## Finding the biaxial strain in the (100) plane at which Si6GeC7 (I-4m2) reaches a target volume per atom

We seek the biaxial strain in the (100) plane at which the volume per atom of Si6GeC7 (I-4m2) reaches 10.062 Å³ within 0.020 Å³, using calculations with MACE-MPA-0+D3(BJ) in MACE. Calculations are available only at -3, -2, -1 and 0 %.

A first run at 0 % gives 10.566 Å³. The result is too high. It is known that stretching a crystal usually gives it more volume, which points to −2 %. The run at −2 % gives 10.233 Å³. A straight line through the last two runs reaches the target at about −3.0 %. The nearest available setting, −3 %, gives 10.073 Å³. This is within tolerance of the target, and the search ends.